Task: find the strain along [010] under uniaxial stress at which WO3 (P2_1/c) has a minimum direct gap of 1.537 eV, give or take 0.006 eV. Each run uses PBE in SIESTA 5.4.2. Runs are only possible at -4.5, -3, -1.5 and 0 %.

To begin, we take 0 %. This yields 1.462 eV. Starting at an extreme setting gave a value that was too low. Only one direction is now open. The next run uses -1.5 % and returns 1.480 eV. The value moved towards the target but did not reach it. So we carry on to -3 %. It gives 1.535 eV. That is close enough to 1.537 eV. The search stops after three runs.

The runs above are summarised in the table that follows, in the order in which they were made.

| strain (%) | minimum direct gap (eV) |
|---|---|
| 0 | 1.462 |
| -1.5 | 1.480 |
| -3 | 1.535 |